The task here is to pick out, from 10 crystals of two elements, one with a mean nearest-neighbour distance of 1.8212 Å to within 0.0400 Å. The mean nearest-neighbour distance is calculated one crystal after another, using PET-MAD-S 1.6+D3(BJ) in UPET 0.3.1. Here is the known mean atomic mass for every candidate:

```
candidate,structure,mean atomic mass (u)
K2O,antifluorite,31.40
SiF4,C2/c,20.82
TiO2,C222_1,26.62
GeO2,Pbcn,34.88
Na2Se,antifluorite,41.65
HfSe2,CdI2 type,112.14
CaF2,P4/mmm,26.02
TiO2,Pbca,26.62
BeS,zinc blende,20.54
Bi2O3,Fdd2,93.19
```

Guide for the choice: in earlier results for crystals of two elements, those with a higher mean atomic mass mostly also have a larger mean nearest-neighbour distance.

I started with GeO2, which gives a mean nearest-neighbour distance of 1.8628 Å. The result is above the target, so the next candidate should have a lower mean atomic mass. K2O has 31.40 u and comes out at 2.7320 Å. Against the rule of thumb, K2O moved away from the target. Mean atomic mass is a guide, not the whole story. To come down, the next choice is SiF4, whose mean atomic mass of 20.82 u is lower. It gives 1.5624 Å. That's too low, so next is a crystal with a higher mean atomic mass: TiO2 (C222_1), at 26.62 u. It gives 1.8024 Å. This result fits, so this crystal is the answer and the search ends.